Which of 13 crystals that contain nitrogen has a density of 2.31 g/cm³, within 0.40 g/cm³? We calculate the density for one candidate at a time, with LDA in GPAW 26.7.0.

The mean atomic mass needs no new calculation. The table shows it for each candidate.

\begin{tabular}{lr}
\hline
candidate & mean atomic mass (u) \\
\hline
InNi3N (Pm-3m) & 60.98 \\
InH2N (P3m1) & 32.71 \\
NaSbN2 (R-3m) & 43.19 \\
ScGaN2 (Cm) & 35.67 \\
Hf2CN (R-3m) & 95.75 \\
ScAl3N4 (Pm-3m) & 22.74 \\
AuCSN (P6\_3mc) & 63.76 \\
Ga3As2N (I-4m2) & 62.17 \\
SrHfN2 (R-3m) & 73.53 \\
ZnN (zinc blende) & 39.69 \\
B3PN2 (R32) & 15.24 \\
TaN (wurtzite) & 97.48 \\
AlGa5PN5 (P3m1) & 39.72 \\
\hline
\end{tabular}

The choice follows a trend from earlier results for crystals that contain nitrogen: a higher mean atomic mass mostly comes with a higher density. The search begins with InNi3N, at a density of 9.40 g/cm³. Too high. B3PN2 has a lower mean atomic mass, 15.24 u. Its result is 2.11 g/cm³. This crystal meets the target. No further calculation is needed.